For LaScAlBiO6 (R3), we search for the strain along [1-100] under uniaxial stress that yields a minimum direct gap of 2.642 eV within 0.004 eV, running PBE calculations in GPAW. Runs are available at -3.6, -2.4, -1.2 and 0 % and at no other settings.

A first run at -3.6 % returns 2.693 eV. With the first run at the edge of the range and its value too high, every remaining candidate lies on one side. The search turns to -2.4 % and obtains 2.670 eV. The linear estimate from the last two runs points to about -0.9 %. We run the nearest available setting, -1.2 %, and obtain 2.641 eV. This is within the tolerance of the target value, so the search ends.